We look for the biaxial strain in the (001) plane at which AlGa2In3Sb6 (Cm) has an in-plane stress of -1.1 GPa, within 0.2 GPa. The runs use PBEsol in VASP. The calculations are restricted to the settings -1.5, -0.75, +0.75 and +1.5 %.

The first run, at -0.75 %, gives -0.8 GPa. With the value too high, the next setting is chosen on the side indicated by physics: more stretching needs more tensile stress. This gives -1.5 %, with the result -1.6 GPa. No setting meets the tolerance. The target -1.1 GPa lies between the results for -1.5 % and -0.75 %, which are neighbours, but neither result is close enough. The closest is -0.75 %, with -0.8 GPa. A straight line between the two results reaches the target at about -1.03 %.